### Finding the shear strain between [001] and [110] that gives BaTiO3 (cubic perovskite) the wanted minimum direct gap

At what shear strain between [001] and [110] does BaTiO3 (cubic perovskite) reach a minimum direct gap of 1.726 eV, within 0.010 eV? To find out, I run calculations with LDA+SOC in GPAW. Structural relaxation was done beforehand with PBEsol. For reference, the settings that can be run are 0, +1.5, +3 and +4.5 %. Values in between cannot be computed directly.

I start at 0 %, which gives 1.778 eV. The starting point was the extreme setting, and the value it produced was too high. Because no setting lies further out, the remaining candidates are all on one side. Running +1.5 % gives 1.725 eV. With this result inside the tolerance, the search is complete after two runs.